Search among crystals that contain arsenic for a given c-axis lattice thermal conductivity at 300 K

Which of 10 crystals that contain arsenic comes to a c-axis lattice thermal conductivity at 300 K of 17 W/(m K), within 1 W/(m K)? Calculations with PET-OMat-S+D3(BJ) in UPET, made one candidate at a time, answer this.

I list below the transverse speed of sound of the candidates, as known from earlier calculations.

```
candidate            transverse speed of sound (km/s)
Ga7Sb3As4 (R3m)                                 2.454
CsZnAs (P-6m2)                                  1.961
Al4Sb2AsP (I-42m)                               3.015
Ga4In3As7 (R3m)                                 2.330
CdPbAs2 (I-42d)                                 1.418
Al3As2P (P3m1)                                  3.530
In7Sb3As4 (R3m)                                 1.863
Al2Ga4Sb3As3 (P3m1)                             2.552
Ga4In2Sb3As3 (P3m1)                             2.261
Al2GaAsP2 (I-4m2)                               3.625
```

In earlier results for crystals that contain arsenic, those with a higher transverse speed of sound mostly had a higher c-axis lattice thermal conductivity at 300 K. I relied on this when choosing the next candidate. A first calculation for CdPbAs2 gave 3 W/(m K). The value was too low. Ga4In3As7 has a higher transverse speed of sound (2.330 km/s) and gave 10 W/(m K). A straight line through the last two results put the target at a transverse speed of sound of about 3.242 km/s. Of the remaining candidates, Al4Sb2AsP came nearest (3.015 km/s) and gave 25 W/(m K). I estimated the required transverse speed of sound at about 2.650 km/s with a straight line through the last two points. Al2Ga4Sb3As3, at 2.552 km/s, was the closest match left and gave 12 W/(m K). I found no crystal that meets the target of 17 W/(m K). Judging by the values obtained and by the rule used to choose candidates, the sought crystal would have a transverse speed of sound from 2.552 km/s to 3.015 km/s. None of the candidates not yet computed lies in this interval. Of those computed, Al2Ga4Sb3As3 came closest, with 12 W/(m K).